### Searching films with (11-20) faces that contain sulfur for a target ionisation energy

This section identifies which of 14 films with (11-20) faces that contain sulfur has an ionisation energy of 5.51 eV, within 0.07 eV. We calculated candidates one by one with r2SCAN in VASP. For each candidate, the band gap is known from earlier calculations, as shown in the following table.

```
candidate          crystal structure    film  band gap (eV)
HgPbS2(11-20)                    R3m   4.1 Å           2.18
MgCdS2(11-20)                   P3m1   4.1 Å           3.40
Pb2TeS(11-20)                   R-3m  10.9 Å           0.44
Zn2CdSeS2(11-20)                P3m1   7.9 Å           2.36
ZnPbS2(11-20)                    R3m   7.8 Å           2.01
Sn3TeSeS(11-20)                 P3m1   6.4 Å           0.60
ZnCdSeS(11-20)                   R3m   6.0 Å           2.24
NaS(11-20)                  P6_3/mmc   4.5 Å           2.20
SnPb4Te3S2(11-20)               R-3m   8.8 Å           1.26
ZnHgS2(11-20)                    R3m   5.9 Å           1.90
Hg3TeS2(11-20)                  P3m1   4.4 Å           1.52
HgGeS(11-20)                    P3m1   8.9 Å           0.87
ZnHgTeS(11-20)                  P3m1   8.6 Å           1.51
CdZnS2(11-20)                    R3m   9.9 Å           2.34
```

Earlier results for films with (11-20) faces that contain sulfur show that those with a larger band gap mostly have a higher ionisation energy. We used this to guide the choice. ZnHgS2(11-20) was calculated first. It gives 6.07 eV. The value is too high. The next candidate, SnPb4Te3S2(11-20), has a smaller band gap of 1.26 eV and gives 4.80 eV. A linear estimate places the target near a band gap of 1.62 eV. The closest remaining candidate is Hg3TeS2(11-20), with 1.52 eV, which gives 5.54 eV. This crystal meets the target of 5.51 eV, and the search ends.